We looked for a crystal with a formation energy of −0.44 eV/atom, within 0.03 eV/atom, among 8 crystals that contain tungsten. Each candidate was calculated in turn with r2SCAN in VASP.

The mean atomic mass of each candidate was already known and is listed in the following table.

```
candidate         mean atomic mass (u)
W4SiGe5 (Imm2)                     113
Ta2WC3 (P-3m1)                      97
Ag2WO4 (spinel)                     66
NbW2Mo3C6 (P3m1)                    68
Nb4W2C3 (C2/m)                      86
CoW (Pmma)                         121
Pt3W2Ge (Cm)                       171
Co7W (Fm-3m)                        75
```

Earlier results for crystals that contain tungsten had shown that those with a higher mean atomic mass mostly had a higher formation energy, and this guided the choice.

1. Starting with Ta2WC3, the calculation gave −0.39 eV/atom.
2. Too high a value led to Nb4W2C3, whose mean atomic mass of 86 u was lower. The calculation gave −0.44 eV/atom.

With this, the crystal in question had been found, and the search concluded.